In this example we ask at which biaxial strain in the (001) plane the volume per atom of Ga2InN3 (Cm) reaches 12.58 Å³, within 0.06 Å³. We answer the question with calculations using PET-OMat-S in UPET. The available settings are limited to -3, -1.5, 0, +1.5 and +3 %, and the answer must be sought among these.

We begin at 0 % and obtain 13.15 Å³. The value so far is too high. We know that stretching a crystal usually gives it more volume, so the next setting to try is -3 %. It gives 12.56 Å³. This lies within the tolerance, and we stop the search at this point.